To find which of 11 crystals that contain zirconium has a density of 7.864 g/cm³ within 0.200 g/cm³, candidates are calculated singly with MACE-MPA-0 in MACE. Below, each candidate is listed with its known mean atomic mass.

```
candidate	structure	mean atomic mass (u)
ZrHfCrN3	Imm2	60.62
ZrHf2Se6	Immm	102.45
ZrHfTi4N6	C2/m	45.44
ZrCuN2	R-3m	45.70
ZrNb5CN5	P4mm	53.15
CaZr2SnO6	P4/mmm	43.72
ZrAlCN	R3m	36.06
Zr5C2N3	I4/mmm	52.22
ZrVW2N2	Amm2	89.64
ZrTe	WC type	109.41
ZrCdCu2	Heusler	82.68
```

Earlier results for crystals that contain zirconium show that those with a higher mean atomic mass mostly have a higher density. This trend guided the choice of candidates.

A first calculation for ZrAlCN yields 5.383 g/cm³. Since the value is below the target, ZrHfCrN3 is chosen for its higher mean atomic mass of 60.62 u. Its result is 9.212 g/cm³. Linear estimation places the target at a mean atomic mass near 51.97 u. Among the candidates left, Zr5C2N3 lies nearest, at 52.22 u, and its result is 6.871 g/cm³. A linear estimate from the last two results gives a mean atomic mass of about 55.78 u. Of the remaining candidates, ZrNb5CN5 (53.15 u) is closest. It yields 7.772 g/cm³. The search ends with this crystal, which meets the target of 7.864 g/cm³ after four runs.